At what biaxial strain in the (11-20) plane does the density of ZnCd3Se2S2 (R3m) reach 5.040 g/cm³, within 0.020 g/cm³? This is determined by calculations with Stillinger-Weber in LAMMPS 22 Jul 2025. Only the settings -3, -1.5, 0, +1.5 and +3 % are available for runs.

The first run, at 0 %, gives 5.245 g/cm³.
It is known that stretching a crystal usually lowers its density. With the current value too high, this points to +1.5 % as the next setting, which gives 5.144 g/cm³.
From a straight line through the last two points, about +3.0 % is expected to meet the target. The nearest setting is +3 %, and it gives 5.045 g/cm³.
The result lies within the tolerance of the target value, so the search is complete after three runs.

A summary of the runs, in the sequence in which they were made, is given below.

| strain (%) | density (g/cm³) |
|---|---|
| 0 | 5.245 |
| 1.5 | 5.144 |
| 3 | 5.045 |